The question is at which biaxial strain in the (0001) plane the density of states near the Fermi level of Fe2SiGe (P-6m2) reaches 0.830 states/eV per atom, within 0.006 states/eV per atom. Calculations with PBEsol in the unnamed code are used to answer it. No settings other than 0, +1, +2 and +3 % can be run.

The search begins at 0 %, which yields 0.788 states/eV per atom. The opening run, at an outermost setting, returned a value below the target. All remaining candidates lie on one side of it. The search continues with +2 %, which gives 0.850 states/eV per atom. A straight line through the last two runs reaches the target at about +1.4 %. The nearest available setting is +1 %, which gives 0.819 states/eV per atom. The search ends without a setting inside the tolerance. The target of 0.830 states/eV per atom falls between the results for the adjacent settings +1 % and +2 %. The better of these is +1 %, which gives 0.819 states/eV per atom. Interpolating linearly between them gives roughly +1.4 %.